At what strain along [0001] under uniaxial stress would the density of Nb2Si3C5 (R3m) reach 4.631 g/cm³, within 0.005 g/cm³? Calculations with PBEsol in VASP were used to find out. Only a fixed set of settings was available for the simulations: -2, -1, 0, +1 and +2 %.

A first calculation at 0 % yielded 4.642 g/cm³. With the current value too high, the search drew on a basic fact: stretching a crystal usually lowers its density. Following it, the next run was made at +2 % and gave 4.590 g/cm³. Since 0 % and +2 % bracketed the target, +1 % was tried next and gave 4.616 g/cm³. The search ended without a match. Between 0 % and +1 %, adjacent in the list of settings, the result passed through 4.631 g/cm³, but neither run was close enough. The nearer result belonged to 0 %, at 4.642 g/cm³. Drawing a straight line between the two suggested the target would be reached at roughly +0.4 %.